# Matching a target density among crystals that contain nickel

This search looked for a crystal among 13 crystals that contain nickel whose density came to 9.759 g/cm³ within 0.200 g/cm³, calculating each candidate in turn with AM05 in VASP. Each candidate was listed with its mean atomic mass, which was known beforehand.

\begin{tabular}{lrr}
\hline
candidate & structure & mean atomic mass (u) \\
\hline
Ni2C & I4/mcm & 43.1 \\
AlNiAgPt & F-43m & 97.2 \\
NbNiSi & half-Heusler & 59.9 \\
TaNiSi & half-Heusler & 89.2 \\
NiPd & WC type & 82.6 \\
CaNi2P2 & I4/mmm & 43.9 \\
CoNi2Pd & F-43m & 70.7 \\
Al3Ni2Ru & P4/mmm & 49.9 \\
NiGe & Pnma & 65.7 \\
CdNi3C & Pm-3m & 60.1 \\
Ni2Ir2SiGe3 & Pm & 93.5 \\
LiNi3Cu3Ge & Amm2 & 55.8 \\
Al2Ni & P-62m & 37.6 \\
\hline
\end{tabular}

The choice of candidates followed earlier results for crystals that contain nickel, in which a higher mean atomic mass mostly came with a higher density. The first candidate was AlNiAgPt, with a density of 11.582 g/cm³. This was too high, so a crystal with a lower mean atomic mass came next: NiPd, with 82.6 u. It gave 10.795 g/cm³. A straight line through the last two results put the target at a mean atomic mass of about 63.4 u. Of the remaining candidates, NiGe (65.7 u) came nearest and gave 8.330 g/cm³. Following a straight line through the two latest results, the target lay at a mean atomic mass of about 75.5 u. CoNi2Pd, at 70.7 u, was the nearest of those left and gave 10.064 g/cm³. After four runs, the search was closed with no crystal found. The guiding rule and the earlier results placed the mean atomic mass of the wanted crystal between 65.7 u and 70.7 u. No candidate left to try lay in this interval. The nearest value obtained was 10.064 g/cm³, for CoNi2Pd.